So, for In2Au (antifluorite), we're looking for the share of In replaced by Ag where the lattice parameter a comes out at 6.5280 Å, within 0.0020 Å. Each run is an r2SCAN calculation in the unnamed code. The runs available to us cover 0, 3.12, 6.25 and 12.5 %, and nothing in between.

At 0 %, the first calculation comes out at 6.5654 Å. Look at where we started: an end of the range, and the value was already too high. Only one direction is left, so we go to 6.25 %, which gives 6.5486 Å. A linear estimate from the last two runs points to about 13.9 %. Taking the nearest available setting, 12.5 %, we get 6.5284 Å. Here the result is inside the tolerance, and the search is done after three runs.